In this exercise, the pressure is varied until the mean nearest-neighbour distance of WGeO4 (P4/mmm) lies within 0.0020 Å of 2.0886 Å. The mean nearest-neighbour distance is calculated with PET-MAD-S 1.6 in UPET. For this exercise, the available settings are limited to 0, 3, 6 and 12 GPa.

At 0 GPa, the first run gives 2.0979 Å.
So far the result is too high, and it is known that pressure usually brings the atoms closer together. The search therefore continues with 3 GPa and obtains 2.0893 Å.
The target of 2.0886 Å is now met within the tolerance, and the search is complete.